This brief searches 11 crystals of space group P3m1 for one whose mean nearest-neighbour distance is 2.41 Å, to within 0.03 Å. Each candidate is calculated in turn with PET-OMat-S, using UPET. Each candidate is listed here with its mean atomic mass, which needs no new calculation.

\begin{tabular}{lr}
\hline
candidate & mean atomic mass (u) \\
\hline
ZnPbTeSe & 119.8 \\
HfMoSi2C4 & 47.3 \\
B3SbAsP & 43.3 \\
Al3In3As5P & 69.2 \\
Ga3InAsN3 & 55.1 \\
Si3Ge5Pb3C & 90.1 \\
InNiAu2Sn & 137.2 \\
Fe3Co10Pd & 61.7 \\
TaWMo2CN3 & 76.3 \\
Mg3HgS4 & 50.2 \\
B3As2N & 32.7 \\
\hline
\end{tabular}

Among crystals of space group P3m1, a higher mean atomic mass mostly goes with a larger mean nearest-neighbour distance, according to earlier results. The search uses this to choose the next candidate.

The first candidate is ZnPbTeSe, and its mean nearest-neighbour distance comes out as 2.68 Å. The result lies above the target. The next candidate therefore has a lower mean atomic mass: Si3Ge5Pb3C, at 90.1 u, which gives 2.43 Å. That matches the target of 2.41 Å, so this is the crystal that was sought.